The biaxial strain in the plane normal to [111] is varied for Si (diamond). The aim is an energy above the undeformed crystal of 7.9 meV/atom, with a tolerance of 0.8 meV/atom. The unnamed code computes each run with r2SCAN. The search is limited to the settings +0.42, +0.83, +1.25, +1.67, +2.08 and +2.5 %.

At +0.42 %, the first run yields 0.5 meV/atom.
The value so far is too low. We know that the energy rises as the crystal is deformed further. The next setting is therefore +0.83 %. It gives 2.0 meV/atom.
The value moved toward the target but fell short of it. We go further, to +1.67 %. The result is 7.9 meV/atom.
The target of 7.9 meV/atom is met within the tolerance. The search stops here.

The runs are summarized in the following table. They appear in the order in which they were carried out.

```
strain (%)	energy above the undeformed crystal (meV/atom)
0.42	0.5
0.83	2.0
1.67	7.9
```